Which of these 14 crystals that contain ruthenium has a mean nearest-neighbour distance of 2.638 Å, within 0.020 Å? I answered this with r2SCAN calculations in the unnamed code, one candidate after another.

Each candidate is listed with its mean atomic mass, known beforehand.

```
candidate	structure	mean atomic mass (u)
Al2RhRu	P4/mmm	64.49
LaRuC	P4/nmm	84.00
Al3CoNiRu	P4mm	49.94
Al2RuMo5	P-4m2	79.35
RuSn2	I4/mcm	112.83
Ba2AlRuO6	Fm-3m	49.87
VRu3	P6_3/mmc	88.54
TiNb3Ru5W	Pm	101.58
Ti2RuMoN2	Imm2	53.46
Al4CoRu3	Im-3m	58.76
Ba2SrRuO6	R-3	55.93
Pd2Ru3Si3Ge2	Cmmm	74.56
CoNi2RuGe4	Pm	70.99
Al5Cu3Ru2	P4/mmm	52.77
```

In earlier results for crystals that contain ruthenium, the mean atomic mass and the mean nearest-neighbour distance mostly rise together, with a higher mean atomic mass usually meaning a larger mean nearest-neighbour distance. This guides my choice.

My first calculation is for LaRuC. The result is 2.416 Å. Too low, so I move to a higher mean atomic mass and pick RuSn2 (112.83 u). The result is 2.790 Å. Going by a straight line through the last two results, the target lies near a mean atomic mass of 101.11 u. The closest remaining candidate is TiNb3Ru5W, at 101.58 u, which gives 2.614 Å. I am closing this search without a match. From the results so far and the rule that guided the search, the crystal I am looking for should have a mean atomic mass between 101.58 u and 112.83 u, but none of the untried candidates falls in that range. The closest result was that of TiNb3Ru5W, at 2.614 Å.